Among 10 crystals of space group P31m that contain nitrogen, one is sought whose effective hole mass lies within 0.020 mₑ of 0.621 mₑ. The effective hole mass is obtained candidate by candidate from r2SCAN calculations in the unnamed code.

The table below lists the minimum direct gap for each candidate, taken from earlier calculations.

| candidate | minimum direct gap (eV) |
|---|---|
| AlIn5N6 | 0.609 |
| Sc3AlIn2N6 | 2.302 |
| In5BN6 | 0.423 |
| AlGa2In3N6 | 0.948 |
| AlIn2B3N6 | 2.441 |
| AlGa3In2N6 | 1.658 |
| Sc3Al3Ga5BN12 | 2.747 |
| Ga6AsN5 | 1.440 |
| ScIn5N6 | 0.987 |
| Ga6PN5 | 1.768 |

Earlier results for crystals of space group P31m that contain nitrogen show that those with a larger minimum direct gap mostly have a larger effective hole mass. This guides the choice of candidate. The first candidate is ScIn5N6, with an effective hole mass of 0.424 mₑ. With the result below the target, AlGa3In2N6 follows, having a minimum direct gap of 1.658 eV, which is larger. Its result is 0.434 mₑ. The value lies below the target, so Sc3AlIn2N6, whose minimum direct gap of 2.302 eV is larger, is calculated next, giving 1.480 mₑ. From the last two results, a linear estimate suggests a minimum direct gap of about 1.773 eV. The remaining candidate nearest to this is Ga6PN5 (1.768 eV), giving 0.435 mₑ. The search ended without a match. On the results so far and the rule that guided the search, the wanted crystal should have a minimum direct gap between 1.768 eV and 2.302 eV, but none of the untried candidates falls within that range. The closest result was that of Ga6PN5, at 0.435 mₑ.